The search covers 8 crystals with the half-Heusler structure that contain tin and seeks a formation energy of -0.207 eV/atom, within 0.030 eV/atom. Each step is one r2SCAN+rVV10 calculation in VASP 6.6.1. The volume per atom of each candidate is known from earlier calculations and listed below.

```
candidate  volume per atom (Å³)
LiInSn                    22.49
InNiSn                    19.35
ThPdSn                    25.75
YPdSn                     23.89
InCuSn                    21.09
LaPdSn                    26.60
CePdSn                    24.61
ScPdSn                    21.40
```

Earlier results for crystals with the half-Heusler structure that contain tin show that those with a larger volume per atom mostly have a lower formation energy. This guides the choice.

Starting with ScPdSn, the calculation gives -0.888 eV/atom. To raise the result, the next crystal has a smaller volume per atom: InNiSn, 19.35 Å³, giving -0.227 eV/atom. This is the crystal sought, and the search stops here after two runs.